Screening crystals of three elements for density

The search looks among 11 crystals of three elements for one with a density of 5.44 g/cm³, within 0.20 g/cm³. Candidates are calculated one by one with PBEsol in the unnamed code.

For each candidate, the mean atomic mass is known in advance:

| candidate | structure | mean atomic mass (u) |
|---|---|---|
| Sr3BiN | Pm-3m | 97 |
| BaMoO3 | cubic perovskite | 56 |
| YAl3N4 | Cm | 28 |
| TiAgTe2 | R-3m | 103 |
| In2Ge2O7 | C2/m | 44 |
| YB2C2 | P4/mbm | 27 |
| BiFeO3 | P4mm | 63 |
| LaRh3B2 | P6/mmm | 78 |
| MgRuO3 | cubic perovskite | 35 |
| LaWN3 | R3c | 73 |
| Ga8Sb5P3 | R3m | 79 |

Earlier results for crystals of three elements show that those with a higher mean atomic mass mostly have a higher density. This trend guided the choice of candidates.

The first candidate is LaWN3, with a density of 9.58 g/cm³.

With the value too high, the next candidate is YB2C2, with a lower mean atomic mass (27 u). It yields 4.49 g/cm³.

A linear estimate from the last two results gives a mean atomic mass of about 36 u. Of the remaining candidates, MgRuO3 (35 u) is closest. It yields 5.10 g/cm³.

A straight line through the last two results puts the target at a mean atomic mass of about 39 u. In2Ge2O7 comes nearest among those left, at 44 u, and gives 5.65 g/cm³.

Expected range for the mean atomic mass: 35 u to 44 u, from the results so far and the search rule. Target: 5.44 g/cm³. No untried candidate falls inside this range. Nearest computed value: 5.65 g/cm³, for In2Ge2O7.